### Selecting from films with (010) faces that contain arsenic by ionisation energy

This search goes through 9 films with (010) faces that contain arsenic to find one with an ionisation energy of 4.868 eV within 0.030 eV. The calculations use r2SCAN in VASP, one crystal at a time. For each candidate, the mean nearest-neighbour distance is already known from previous calculations. The values are:

```
candidate           crystal structure    film  mean nearest-neighbour distance (Å)
Al2AsN(010)                        Cm   3.6 Å                                 1.95
Al3Ga3Sb2As3P(010)                 Cm  18.4 Å                                 2.45
Al4GaSb4As(010)                    Cm   6.5 Å                                 2.58
LaAsTe(010)                      Pnma   8.3 Å                                 2.80
Tl3AsSe2S(010)                     Cm   4.8 Å                                 2.58
AlGa2As2P(010)                     Cm   5.9 Å                                 2.38
AlGa2Sb2As(010)                  Imm2   8.6 Å                                 2.55
AlIn2As2P(010)                   Imm2   6.2 Å                                 2.52
Ga2In2SbAs3(010)                   Cm  10.6 Å                                 2.53
```

The choice of candidates is guided by earlier results for films with (010) faces that contain arsenic, in which a larger mean nearest-neighbour distance mostly came with a lower ionisation energy.

1. For AlIn2As2P(010), the first crystal calculated, the result is 5.255 eV.
2. This is too high, so a crystal with a larger mean nearest-neighbour distance is next: LaAsTe(010), whose mean nearest-neighbour distance is 2.80 Å. It gives 4.305 eV.
3. To bring the value up, we go to a smaller mean nearest-neighbour distance. The candidate AlGa2Sb2As(010), at 2.55 Å, gives 4.880 eV.

This crystal therefore meets the requirement, which completes the search.